A crystal with a formation energy of −2.28 eV/atom within 0.09 eV/atom is sought among 10 crystals of space group P6_3/mmc. The calculations, performed one candidate at a time, employ SevenNet-0 in SevenNet.

The mean nearest-neighbour distance of each candidate, known from earlier calculations, is listed below.

| candidate | mean nearest-neighbour distance (Å) |
|---|---|
| Zn2Al2O5 | 1.939 |
| YZn2 | 2.835 |
| ScZn4InO7 | 2.014 |
| NaFeSn | 2.856 |
| LaN | 2.461 |
| NaAgSn | 2.957 |
| Zn3Al | 2.690 |
| MnHI | 2.171 |
| Rh3Ru | 2.694 |
| AlInO3 | 1.960 |

As earlier results for crystals of space group P6_3/mmc show, candidates whose mean nearest-neighbour distance is larger usually have a formation energy that is higher as well. The search is steered by this trend.

The first candidate is NaFeSn, with a calculated formation energy of 0.34 eV/atom. This result is too high, so a crystal with a smaller mean nearest-neighbour distance is chosen next: Zn2Al2O5, with a mean nearest-neighbour distance of 1.939 Å. It gives −2.26 eV/atom. Accordingly, this is the crystal in question, and the search ends here.